Finding the strain along [100] under uniaxial stress that gives Sn (I4_1/amd) the wanted mean nearest-neighbour distance

At which strain along [100] under uniaxial stress does the mean nearest-neighbour distance of Sn (I4_1/amd) reach 3.0268 Å, within 0.0002 Å? We answer this with calculations using r2SCAN+rVV10 in VASP. Only the settings 0, +0.5, +1 and +1.5 % can be used for the runs, so we have to pick from this list.

At 0 %, the first calculation gives 3.0262 Å. So far the value is too low. Here some physics helps: stretching a crystal usually moves its atoms apart. Following that, we try +1 % and get 3.0316 Å. The target is somewhere between the results at 0 % and +1 %. A run at +0.5 %, between them, gives 3.0268 Å. This is close enough to 3.0268 Å: +0.5 % gives 3.0268 Å. In total, we made three runs.